The aim was to find the biaxial strain in the (0001) plane that brings the volume per atom of K2NaCl3 (P-3m1) to 28.267 Å³, within 0.080 Å³. The calculations used SevenNet-l3i5 in SevenNet. The accessible settings are restricted to -2.4, -1.2, 0, +1.2 and +2.4 %.

We started at +2.4 % and obtained 29.887 Å³. So far the result is too high. It is known that stretching a crystal usually gives it more volume. The search therefore moves to 0 %. There the value is 29.076 Å³. A linear estimate from the last two runs places the target near -2.4 %. We used the nearest available setting, -2.4 %, and obtained 28.223 Å³. The target of 28.267 Å³ was met at -2.4 %, with 28.223 Å³, after three runs.